# Si3Ge (P3m1): matching a target volume per atom through the biaxial strain in the (0001) plane

For Si3Ge (P3m1), we looked for the biaxial strain in the (0001) plane at which the volume per atom was 21.051 Å³, give or take 0.060 Å³. We ran AM05 in VASP at one setting after another. We could only run calculations at -1.6, -0.8, 0, +0.8 and +1.6 %, so we limited the search to these settings.

We started at 0 % and got 20.750 Å³. We were too low at this stage. Since stretching a crystal usually gives it more volume, we moved to +1.6 %, on the side that should correct this. That run gave 21.312 Å³. The last two runs defined a straight line, which met the target at about +0.86 %. We chose +0.8 % as the nearest setting, and it gave 21.029 Å³. This met the target of 21.051 Å³ within the tolerance, so we stopped.